Search among crystals that contain zirconium for a given minimum direct gap

Among 11 crystals that contain zirconium, one with a minimum direct gap of 2.777 eV, within 0.040 eV, is sought. The minimum direct gap is obtained with r2SCAN+rVV10 in VASP, one candidate per run. Before the present calculations, each structure was relaxed with PBE+D3(BJ).

The mean atomic mass is already known for every candidate and is listed below.

| candidate | structure | mean atomic mass (u) |
|---|---|---|
| ZrSn4Se2S8 | P3m1 | 65.4 |
| ZrSnS4 | P3m1 | 56.4 |
| ZrSnSeS3 | P3m1 | 64.2 |
| ZrHfSnS6 | P3m1 | 64.5 |
| Zr3HfSe6S2 | Pm | 82.5 |
| ZrS2 | CdI2 type | 51.8 |
| ZrTiI2N2 | Pmm2 | 70.2 |
| ZrHfGe2O8 | Pmm2 | 45.2 |
| ZrSnSe3S | Cm | 79.8 |
| ZrTiO4 | P-3m1 | 33.8 |
| ZrPtS4 | P2/m | 69.1 |

The candidates are crystals that contain zirconium. For such crystals that contain zirconium, earlier results link a higher mean atomic mass with a smaller minimum direct gap in most cases. The choice relies on this link.

Zr3HfSe6S2 is calculated first and gives 0.521 eV.

To bring the value up, ZrTiO4 is calculated next, with a lower mean atomic mass of 33.8 u. It yields 2.795 eV.

This crystal is the one that was looked for, and the search ends here.